Among 12 crystals of space group I-42d, we look for a mean nearest-neighbour distance of 1.750 Å. Anything within 0.030 Å will do. The mean nearest-neighbour distance comes from SevenNet-0 calculations in SevenNet 0.13.0, done for one candidate after another. The table below lists the mean atomic mass of each candidate. These values are already known.

```
candidate	mean atomic mass (u)
CdSiP2	51
AlCuO2	31
GeS2	46
CdSnP2	73
MgGeP2	40
Zn2SiO4	32
CdGeP2	62
MgSiAs2	51
Ga2GeSe	73
ZnSnO2	54
GeSn3	107
Si2GeN4	26
```

We can use a trend seen in crystals of space group I-42d. Those with a higher mean atomic mass mostly have a larger mean nearest-neighbour distance. The first candidate is CdSiP2. Its mean nearest-neighbour distance comes out at 2.348 Å. Since the value exceeds the target, the next candidate should have a lower mean atomic mass. This is Si2GeN4, at 26 u, which yields 1.768 Å. We have found the crystal we were looking for. The search is over.